MnSb (NiAs type): the biaxial strain in the (0001) plane needed for a target net spin moment per atom

Calculations with PBE in VASP determine at which biaxial strain in the (0001) plane the net spin moment per atom of MnSb (NiAs type) reaches 1.568 μB, to within 0.005 μB. Calculations are available only at -2, -1, 0, +1 and +2 %.

A first calculation at 0 % returns 1.597 μB. Above the target, and with one run the way to go is unclear. The run at +2 % gives 1.644 μB. Drawing a straight line through the last two points puts the target near -1.2 %. At -1 %, the nearest available setting, the value is 1.570 μB. The value falls within the tolerance, and no further runs are needed.